**Share of Sc replaced by Al and the mean nearest-neighbour distance of ScInN2 (P2/m)**

At which share of Sc replaced by Al does the mean nearest-neighbour distance of ScInN2 (P2/m) reach 2.223 Å, within 0.010 Å? PBEsol calculations in VASP are used to find out. Runs are available only at 0, 33.3, 66.7 and 100 %.

The first run, at 66.7 %, gives 2.175 Å.

This is too low, and one run does not show which way to go, so a second run is made at 0 %. It gives 2.257 Å.

From the last two runs, a straight line places the target at roughly 28 %, so the nearest available setting, 33.3 %, is run next and gives 2.200 Å.

Between the adjacent settings 0 % and 33.3 % the result crosses 2.223 Å, yet neither run is within the tolerance. Of the two, 33.3 % is closer, giving 2.200 Å. A linear estimate puts the crossing at about 20 %.